The task is to find, among 10 crystals of space group Fmm2 that contain selenium, one with a Young's modulus of 39.5 GPa, within 1.0 GPa. Candidates are calculated one by one with PET-OMat-S in UPET.

Below is the mean nearest-neighbour distance for each candidate, taken from earlier calculations.

| candidate | mean nearest-neighbour distance (Å) |
|---|---|
| Li2Ga2Te3Se | 2.569 |
| GaAgHg2Se2S2 | 2.465 |
| Li2Ga2TeSe3 | 2.505 |
| Zn3CdSe2S2 | 2.428 |
| Zn2Cd2Se3S | 2.480 |
| MnCu2SnSe2S2 | 2.377 |
| MgZnCd2Se2S2 | 2.476 |
| Rb2Pt3Se2S2 | 2.699 |
| Na3SbSe2S2 | 2.615 |
| ZnIn2Te2Se2 | 2.604 |

For crystals of space group Fmm2 that contain selenium, a larger mean nearest-neighbour distance mostly goes with a lower Young's modulus. We use this to pick the next candidate.

Start with Zn3CdSe2S2. Result: 68.3 GPa. The last result is too high. So a crystal with a larger mean nearest-neighbour distance is next: ZnIn2Te2Se2, with 2.604 Å. It gives 38.7 GPa. That is close enough to 39.5 GPa. This crystal is the answer.